A crystal with a volume per atom of 21.88 Å³, within a tolerance of 0.70 Å³, is sought among 11 crystals that contain lanthanum. Calculations are performed one crystal at a time, with MACE-MPA-0 in MACE 0.3.16.

The table below lists the candidates together with their mean atomic mass, which is available beforehand.

\begin{tabular}{lr}
\hline
candidate & mean atomic mass (u) \\
\hline
La4P2S3 (P-6m2) & 79.3 \\
KNaLa2Sn4O12 (I4/mmm) & 50.3 \\
LaHfCoAu (Amm2) & 143.3 \\
KLaMoO4 (I4mm) & 48.3 \\
LaTaO4 (P2\_1/c) & 64.0 \\
La2MoSbTe2 (P-4m2) & 125.1 \\
LaTiAlPbO6 (F-43m) & 51.7 \\
La2TaPO8 (Cm) & 51.5 \\
LaGa3 (Cu3Au type) & 87.0 \\
LaAlBi2O6 (R3) & 68.0 \\
La2GaNi8Cu (P-6m2) & 73.4 \\
\hline
\end{tabular}

Earlier results for crystals that contain lanthanum show that those with a higher mean atomic mass mostly have a larger volume per atom. This is used to guide the choice of candidates. LaAlBi2O6 was calculated first and yielded 14.78 Å³. Being below the target, the result points to a higher mean atomic mass. For LaGa3 (mean atomic mass 87.0 u), the calculation gave 22.32 Å³. The result lies within the tolerance, and the crystal is taken as the one that was looked for.